Which of the crystals of three elements reaches the wanted effective hole mass

Target: an effective hole mass of 0.563 mₑ ± 0.040 mₑ, among 11 crystals of three elements. Each effective hole mass is calculated individually with LAK in VASP 6.6.1. Structure relaxation was done earlier, with r2SCAN. The table lists the band gap of each candidate, taken from earlier calculations.

<table>
<tr><th>candidate</th><th>structure</th><th>band gap (eV)</th></tr>
<tr><td>Al5GaN6</td><td>Amm2</td><td>3.9</td></tr>
<tr><td>HfTiO4</td><td>C2/m</td><td>3.8</td></tr>
<tr><td>Si6GeC5</td><td>P31m</td><td>2.2</td></tr>
<tr><td>SiGeSn2</td><td>P-4m2</td><td>0.6</td></tr>
<tr><td>ZrHf3Se8</td><td>P1</td><td>1.2</td></tr>
<tr><td>Al7GaP8</td><td>Pm</td><td>2.5</td></tr>
<tr><td>Al2SbAs</td><td>R3m</td><td>1.3</td></tr>
<tr><td>LiBrO3</td><td>R3m</td><td>4.3</td></tr>
<tr><td>HfPbO3</td><td>Amm2</td><td>3.3</td></tr>
<tr><td>ZrAl2O5</td><td>Cmcm</td><td>5.4</td></tr>
<tr><td>GaAlAs2</td><td>Cm</td><td>1.8</td></tr>
</table>

Earlier results for crystals of three elements show that those with a larger band gap mostly have a larger effective hole mass. This guides the choice of the next candidate.

We start with ZrHf3Se8. Its effective hole mass comes out as 0.320 mₑ. Too low. The next candidate, Al2SbAs, has a larger band gap of 1.3 eV and gives 0.267 mₑ. Contrary to the rule of thumb, Al2SbAs moved the result away from the target. The band gap alone does not decide. Since the value is too low, we choose Si6GeC5, whose band gap is larger at 2.2 eV. The result is 0.527 mₑ. This is the crystal the search was looking for.